You want to know what biaxial strain in the (11-20) plane brings the minimum optical phonon frequency of BaGaGeH (P3m1) to 89.0 cm⁻¹, give or take 0.9 cm⁻¹. I find out with PBE in GPAW. The available runs cover 0, +1.5, +3 and +4.5 %, with nothing in between.

The first result, at 0 %, is 95.8 cm⁻¹.

The first run was made at an extreme of the available settings, and the value obtained was too high. Only the settings on one side therefore remain, and +3 % is taken next. It gives 83.5 cm⁻¹.

A straight line through the last two results points to about +1.7 %. I run +1.5 %, the closest setting available, and it gives 89.6 cm⁻¹.

It falls within the tolerance, which ends the search after three runs.